Finding the pressure that gives Ca2Ni6P5 (I4/mmm) the lattice parameter c we want

At which pressure does Ca2Ni6P5 (I4/mmm) reach a lattice parameter c of 23.57 Å, within 0.02 Å? I worked this out with r2SCAN calculations in VASP. For the setting itself, the options are limited to 0, 2, 4 and 6 GPa.

At 6 GPa, the first result was 23.39 Å. With the current value too low, and given that pressure usually shortens the lattice parameters, the sensible next step was 2 GPa. It produced 23.58 Å. With that, the target of 23.57 Å is met within the tolerance, and the search is done. For exactly 23.57 Å, interpolating between the runs suggests roughly 2.21 GPa.